To find the biaxial strain in the (110) plane giving BaCaTi2O6 (Fm-3m) a mean nearest-neighbour distance of 2.125 Å (tolerance 0.001 Å), a series of PBEsol calculations was carried out in VASP. Calculations are available only at 0, +1, +2 and +3 %.

The first run, at 0 %, gives 2.122 Å. At this stage the result is too low. It is known that stretching a crystal usually moves its atoms apart, so the search moved to +1 %, which gave 2.125 Å. The result is within the tolerance, and no further runs are needed.